Goal: find the biaxial strain in the (001) plane that gives BaSrTiPbO6 (Pmm2) a minimum direct gap of 1.81 eV, to within 0.02 eV. Method: TPSS in VASP 6.6.1. The structures used here come from an earlier relaxation with r2SCAN. Runs are possible only at 0, +0.8, +1.6 and +2.4 %.

We start at 0 %. The result is 1.92 eV.

The first run used the setting at one end of the range, and its value came out too high. Only settings on one side remain, so +1.6 % is next. It gives 1.68 eV.

From the last two runs, a linear estimate gives about +0.73 %. The closest setting we can use is +0.8 %. This gives 1.80 eV.

This is within the tolerance. The search ends after three runs.